The question addressed was at what strain along [110] under uniaxial stress the mean nearest-neighbour distance of GaAs (zinc blende) would be 2.4904 Å, with a tolerance of 0.0008 Å. It was answered by a series of GFN1-xTB calculations in tblite 0.8.0. The calculations were restricted to -1.5, -1, -0.5 and 0 %, and no other settings were available.

The initial setting was 0 %, for which 2.5011 Å was obtained. The current value was too high, and because stretching a crystal usually moves its atoms apart, the search turned to the side this implied. At -0.5 % the result was 2.4968 Å. Continuing in the same direction, the next calculation was carried out at -1 % and gave 2.4927 Å. A linear estimate put the target at approximately -1.28 %. The closest setting that could be used was -1.5 %, where the result was 2.4887 Å. The target of 2.4904 Å lay between the results for the neighbouring settings -1.5 % and -1 %, but neither came within the tolerance. The closer of the two was -1.5 %, with 2.4887 Å. A straight-line interpolation between the two results placed the target at about -1.29 %.

Every run mentioned above appears in the following table, arranged in the order of execution.

```
strain (%)  mean nearest-neighbour distance (Å)
0                                        2.5011
-0.5                                     2.4968
-1                                       2.4927
-1.5                                     2.4887
```